### PtSnSe4 (single layer): finding the right biaxial strain in its plane for a target mean nearest-neighbour distance

We want the mean nearest-neighbour distance of PtSnSe4 (single layer) at 2.5440 Å, within 0.0008 Å, and need the biaxial strain in its plane that gets us there. Method: PBEsol, program: GPAW 26.7.0. The available settings are limited to 0, +0.75, +1.5 and +2.25 %, and the answer must be sought among these.

First run at +2.25 %: 2.5542 Å. The value so far is too high. Since stretching a crystal usually moves its atoms apart, the next run uses +0.75 %, which gives 2.5438 Å. Close enough to 2.5440 Å, so we're done.